Choosing the pressure for a desired lattice parameter b in H2C6S2I2O (P-1)

The lattice parameter b of H2C6S2I2O (P-1) depends on the pressure, and the task is to find the setting at which it equals 7.69 Å within 0.03 Å. All calculations use optPBE-vdW in VASP. For this question, the available settings are 0, 1.5, 3 and 4.5 GPa. Runs at any setting in between cannot be made.

At 4.5 GPa, the first run gives a value of 6.98 Å. So far the value is too low. Since pressure usually shortens the lattice parameters, the next setting should lie on the side that corrects this, and 1.5 GPa was chosen. It gave 7.34 Å. The change was in the right direction, though too small, and the setting is therefore taken further, to 0 GPa. The result is 7.67 Å. With this result the target of 7.69 Å is met within the tolerance, and the search ends.

The following table gathers the runs described above and gives them in the order in which they were done.

```
pressure (GPa)  b (Å)
4.5              6.98
1.5              7.34
0                7.67
```